This section determines, by CHGNet 0.3.0 calculations in the chgnet package, the biaxial strain in the (001) plane that brings the in-plane stress of InCuGeS4 (I-4) to 0.25 GPa within 0.03 GPa. Only the settings -2.4, -1.2, +1.2 and +2.4 % can be computed.

The search begins at +1.2 %, where the value obtained is 0.13 GPa. Present result: too low. Relevant relation: more stretching needs more tensile stress. Next setting: +2.4 %. Result at +2.4 %: 0.24 GPa. With this result the target of 0.25 GPa is reached within the tolerance, and the search stops.